Here is a search problem. For Co2NiSn2S2 (C2/m), at which biaxial strain in the (001) plane does the volume per atom come to 15.65 Å³ within 0.02 Å³? The runs use MACE-MPA-0 in MACE. Keep in mind that results can be obtained for -2.25, -1.5, -0.75 and 0 % only, so those are the settings we can check.

Run one is at 0 % and yields 15.80 Å³.

The current value is too high, and stretching a crystal usually gives it more volume. Both together point to -0.75 % as the next setting. Running it gives 15.66 Å³. We are within the tolerance now, and the search stops.